Locating the biaxial strain in the (0001) plane at which VGe2SbTe5 (P3m1) attains a given in-plane stress

At what biaxial strain in the (0001) plane does the in-plane stress of VGe2SbTe5 (P3m1) reach −1.388 GPa, within 0.100 GPa? We answer this with rev-vdW-DF2 calculations in VASP. Runs are limited to -1.6, -0.8, +0.8 and +1.6 %, and no intermediate settings are available.

The first run, at +0.8 %, gives 0.646 GPa. Physically, more stretching needs more tensile stress. As the value so far is too high, the next run was made with −1.6 %, which yields −1.341 GPa. This agrees with the target of −1.388 GPa within the tolerance, and the search ends after two runs.